# Selection from crystals of the CsCl type by lattice parameter a

Calculations with PBEsol+D3(BJ) in VASP are performed on one candidate at a time to find which of 8 crystals of the CsCl type has a lattice parameter a of 2.9556 Å, within 0.0400 Å. For all candidates the mean atomic mass is available beforehand, as given below.

```
candidate  mean atomic mass (u)
PbTe                     167.40
TiCo                      53.40
LaIn                     126.86
PbSe                     143.09
PbS                      119.63
YTl                      146.64
TaTe                     154.27
WS                       107.95
```

Earlier results for crystals of the CsCl type show that those with a higher mean atomic mass mostly have a larger lattice parameter a. This trend was used to guide the choice of candidates. The first crystal examined is PbS, and its lattice parameter a is 3.5244 Å. The result lies above the target. Accordingly, TiCo, whose mean atomic mass of 53.40 u is lower, is calculated next and gives 2.8988 Å. The value is too low, and WS, having a higher mean atomic mass of 107.95 u, is therefore examined. It gives 2.9533 Å. This crystal is therefore the one that was sought, and the search was concluded after three runs.